Among 11 crystals that contain phosphorus, we search for one with an elastic constant C44 of 107.85 GPa within 3.00 GPa, calculating each candidate separately with SevenNet-l3i5 in SevenNet.

Values of mean nearest-neighbour distance from earlier calculations are collected for all candidates in the following table.

```
candidate    structure  mean nearest-neighbour distance (Å)
SrCa2P2          P-3m1                               2.9296
Ga2AsP           I-42d                               2.4088
Ti4P2C           P-62m                               2.2378
AlInBiP           P3m1                               2.5415
Zn2AlInP2S2        R3m                               2.3773
ZrZnP            P-62m                               2.6115
LuCo4P2       P4_2/mnm                               2.3339
Zn3Sn2PbP6       P-4m2                               2.4506
Mg2PI              R3m                               2.5460
Al3As2P          I-4m2                               2.4303
AlGa2P3          I-4m2                               2.3768
```

Among crystals that contain phosphorus, a larger mean nearest-neighbour distance has mostly come with a lower elastic constant C44 in earlier results. The search used this to decide which candidate to try.

ZrZnP is calculated first, with a result of 28.08 GPa. Because this is too low, we move to a smaller mean nearest-neighbour distance and calculate Ti4P2C, whose mean nearest-neighbour distance is 2.2378 Å. This gives 106.87 GPa. The result matches the target of 107.85 GPa within the tolerance, so this crystal is the one sought.